Finding the biaxial strain in the (001) plane that gives Te (Pm-3m) a chosen in-plane stress

The question is which biaxial strain in the (001) plane brings the in-plane stress of Te (Pm-3m) to 2.070 GPa, within 0.200 GPa. Runs with PBE in Quantum ESPRESSO are used to find it. The search is restricted to -2, -1, +1 and +2 %, since runs are possible at these settings alone.

The search begins at -1 %, which gives -1.262 GPa.

The last result was too low. The correction follows from the fact that more stretching needs more tensile stress. The next run was made at +2 %. This gave 1.999 GPa. The target was 2.070 GPa, and this result lies within the tolerance. The search therefore ends.